Finding the biaxial strain in the (0001) plane that gives a target density of states near the Fermi level for ZrOs2 (P6_3/mmc)

Calculations with r2SCAN in VASP were used to find the biaxial strain in the (0001) plane at which the density of states near the Fermi level of ZrOs2 (P6_3/mmc) is 0.885 states/eV per atom, within 0.007 states/eV per atom. Only -2.4, -1.2, 0, +1.2 and +2.4 % can be run, and nothing in between.

First run, at −1.2 %: 0.815 states/eV per atom. The value is below target. To find the direction, a second run at +1.2 % gives 0.885 states/eV per atom. That is close enough to 0.885 states/eV per atom to be within the tolerance, so no further runs are needed.